For TiN (rock salt), the pressure is sought at which the change in volume per atom equals -3.64 % to within 0.10 %. The runs are done with PBEsol in GPAW 26.7.0. The available settings are limited to 3, 6, 9 and 12 GPa.

Starting at 9 GPa gives a value of -2.77 %. The value is above the target. To find the direction, a second run is made at 6 GPa, giving -1.89 %.

A linear estimate from the last two results puts the target near 12.0 GPa. The closest setting is 12 GPa, which gives -3.61 %. This is within the tolerance. The search ends after three runs.